Using GPAW with PBE+D3(BJ), effective electron mass is calculated candidate by candidate to find which of 10 crystals that contain germanium reaches 0.374 mₑ within 0.020 mₑ. The table below lists the band gap of each candidate, known from earlier calculations.

```
candidate    structure  band gap (eV)
SiGe3C2O4           C2            1.7
GeSn3Se4S4        P3m1            0.5
MgGeBr6             R3            1.4
ZrGePb2O6         Amm2            2.1
Si3Ge3As2P4         Cm            0.4
Si3GeC2O4           C2            2.3
GeS2          P4_2/nmc            1.0
GeSnS4          I4_1/a            1.0
ZrGePb2O6         Pmm2            2.1
GeSnS4            P3m1            0.5
```

For crystals that contain germanium, earlier results show that a larger band gap mostly goes with a larger effective electron mass. This trend guides the choice of the next candidate.

We begin with GeS2, obtaining 0.212 mₑ. A larger band gap is needed, and SiGe3C2O4 (1.7 eV) is calculated next, returning 0.374 mₑ. This crystal is the one sought, and the search ends after two runs.